Screening films with (110) faces that contain palladium by maximum atomic spin moment

Which of 9 films with (110) faces that contain palladium has a maximum atomic spin moment of 2.985 μB, within 0.100 μB? We answer this by calculating the maximum atomic spin moment with PBE in VASP, one candidate after the other. The geometries used here come from an earlier relaxation with PBEsol. We start from the density of states near the Fermi level of the candidates, taken from earlier calculations and collected in the table below.

| candidate | crystal structure | film | DOS within 0.2 eV of the Fermi level (states/eV per atom) |
|---|---|---|---|
| NiPd(110) | P4/mmm | 9.4 Å | 1.618 |
| Ni3Pd(110) | – | 8 Å, Pd at the surface | 1.693 |
| Fe3Co5Pd2(110) | – | 10 Å, Pd at the surface | 0.855 |
| Mn2NiPd(110) | – | 8 Å, Mn at the surface | 0.555 |
| FePdRh2(110) | – | 8 Å, Fe at the surface | 1.349 |
| Ni6AuPd(110) | – | 8 Å, Au at the surface | 1.614 |
| MnCoNiPd(110) | – | 8 Å, Co at the surface | 1.034 |
| Fe2PdPt(110) | Pmmm | 8.7 Å | 0.893 |
| Fe2CoPd(110) | P4/mmm | 5.7 Å | 0.688 |

For films with (110) faces that contain palladium, earlier results suggest that the maximum atomic spin moment is mostly smaller when the density of states near the Fermi level is higher. The choice of candidates follows this trend.

First up is Ni3Pd(110), with a result of 0.751 μB. Too low, so we choose a lower density of states near the Fermi level. The next candidate is Fe2PdPt(110) (0.893 states/eV per atom), which gives 3.025 μB. Its result is within the tolerance, so the search stops here with this crystal as the answer.